The task is to find out at which biaxial strain in the (0001) plane the mean nearest-neighbour distance of GaIn3Se3S (P3m1) equals 2.5987 Å, within 0.0030 Å, using calculations with LDA in SIESTA. Only the settings -3, -1.5, 0, +1.5 and +3 % can be used for the runs, so we have to pick from this list.

The first run, at 0 %, gives 2.5703 Å.

Our result is too low, so we need to move the setting. We know that stretching a crystal usually moves its atoms apart. That points us to +3 %, which gives 2.5980 Å. The run at +3 % gives 2.5980 Å, which meets the target. We can stop here, after two runs.